This search covers 9 crystals of space group I-42m. The goal is a band gap of 1.7 eV, within 0.1 eV. Candidates are calculated one at a time with G0W0@r2SCAN in VASP 6.6.1. The crystal structures were relaxed beforehand with HSE06. Each candidate comes with a known mean atomic mass. Here are the values.

| candidate | mean atomic mass (u) |
|---|---|
| Ga2CdSiAs4 | 72.5 |
| ZnCu2SiTe4 | 91.4 |
| SrCaTi2O6 | 31.9 |
| MgGa2SiAs4 | 61.4 |
| In2CdSiAs4 | 83.7 |
| B4SbP3 | 32.2 |
| Zr3TiO8 | 37.5 |
| Mg2InAgS4 | 49.9 |
| Mg2GaAgS4 | 44.3 |

For crystals of space group I-42m, earlier results link two properties. A higher mean atomic mass mostly comes with a smaller band gap. We pick candidates with this in mind. The first candidate is Mg2InAgS4. Its band gap comes out as 3.1 eV. The last result is too high. We therefore try Ga2CdSiAs4, whose mean atomic mass of 72.5 u is higher. This gives 1.3 eV. A linear estimate from the last two results points to a mean atomic mass near 67.5 u. The closest remaining candidate is MgGa2SiAs4 (61.4 u). The result is 1.7 eV. The result is close enough to the target. This crystal is the answer.